The question here is at which biaxial strain in the (001) plane the minimum direct gap of TaNbO5 (Cm) reaches 3.56 eV, within 0.01 eV. We answer it with r2SCAN calculations in GPAW 26.7.0. Calculations are possible at -2.25, -1.5, -0.75 and 0 %, and at no other settings.

The first run, at 0 %, gives 3.41 eV. With the first run at the end of the range already too low, every remaining candidate lies on one side. The workflow picks -0.75 % and obtains 3.49 eV. A straight line through the last two runs reaches the target at about -1.41 %. The nearest available setting is -1.5 %, which gives 3.56 eV. This meets the target within the tolerance. The search took three runs in total.